Finding the shear strain between [1-100] and [11-20] at which Si (P6_3/mmc) attains a chosen band gap

At what shear strain between [1-100] and [11-20] does Si (P6_3/mmc) reach a band gap of 0.390 eV, within 0.010 eV? I addressed this with a series of RPBE calculations in VASP. Calculations can be carried out only at the following settings: 0, +0.75, +1.5 and +2.25 %.

I started the search at 0 %, which gave 0.545 eV. Starting from an extreme setting gave a value that was too high. With every remaining setting on one side, +0.75 % was tried next, and the result was 0.466 eV. A linear estimate from the last two runs places the target near +1.47 %. I therefore ran at +1.5 %, the closest setting available, and obtained 0.386 eV. With this value inside the tolerance, I stopped the search after three runs in total.